Using rigid-ion Morse as run in LAMMPS, calculations are performed for MgO (rock salt) at several values of the biaxial strain in the (001) plane until its volume per atom lies within 0.020 Å³ of 9.928 Å³. It should be kept in mind that the runs are restricted to the settings 0, +1, +2 and +3 %.

As a starting point, a run at 0 % yields 9.530 Å³. Stretching a crystal usually gives it more volume, as is known from physics. With the current value too low, this fixes the side on which the next setting lies, and +1 % was therefore run. Its result was 9.654 Å³. The last two runs define a straight line that crosses the target at about +3.2 %. Of the available settings, +3 % is closest, and it yields 9.914 Å³. The value now agrees with the target of 9.928 Å³ within the tolerance, and the search is complete after three runs.